# Screening of crystals of space group P4/mmm for a specified shear modulus

We require a crystal, from 11 crystals of space group P4/mmm, whose shear modulus is 126.2 GPa (tolerance 4.0 GPa). Each candidate is calculated in turn with MACE 0.3.16 at the MACE-MPA-0 level. Earlier calculations give the following values of volume per atom for the candidates.

```
candidate      volume per atom (Å³)
BaYAg2O5                       15.1
KGdCo2O6                       11.1
HfSnPb2O6                      14.1
SrZrAl2O6                      10.3
MnCo2Ni2CuPt2                  12.8
Al2PtIr                        14.2
ZrZn4Sb2As2                    22.8
TiCu2W                         14.3
Cs2AuPI6                       40.2
TaCoRu2                        14.0
CaTi2SnO6                      12.0
```

In crystals of space group P4/mmm, earlier calculations show the shear modulus tending to be lower when the volume per atom is larger. Candidates are chosen with this in mind.

1. The first calculation, for TaCoRu2, yields 113.4 GPa.
2. The value falls short of the target. We therefore moved to KGdCo2O6, whose volume per atom is smaller at 11.1 Å³, and obtained 64.8 GPa.
3. The result for KGdCo2O6 does not follow the trend with volume per atom, so the volume per atom is clearly not all that counts. Next comes SrZrAl2O6, chosen for its smaller volume per atom of 10.3 Å³ because the last result was too low, and it yields 124.4 GPa.

That matches the target of 126.2 GPa, so this is the crystal being looked for.